Search over 8 crystals that contain indium for a minimum direct gap of 0.32 eV, within 0.08 eV. One PBE calculation per candidate, run in Quantum ESPRESSO. All geometries come from a prior relaxation with PBEsol. Each candidate's mean atomic mass is known in advance, as follows:

| candidate | mean atomic mass (u) |
|---|---|
| In3AsP2 (Cc) | 80.22 |
| InBiC3N6 (R3c) | 40.35 |
| Ga2InN3 (I-4m2) | 49.38 |
| MgAlInO4 (Imma) | 32.87 |
| InAsO4 (P3_121) | 42.29 |
| Al2GaInN4 (P4/mmm) | 36.82 |
| Sc2GaInO6 (Cm) | 37.04 |
| AlIn3O6 (Cm) | 46.74 |

Earlier results for crystals that contain indium show that those with a higher mean atomic mass mostly have a smaller minimum direct gap. This guides the choice of the next candidate.

Starting with MgAlInO4: 2.75 eV. Too high, so a crystal with a higher mean atomic mass is next: In3AsP2 (mean atomic mass 80.22 u). It gives 0.31 eV. In3AsP2 meets the target with 0.31 eV.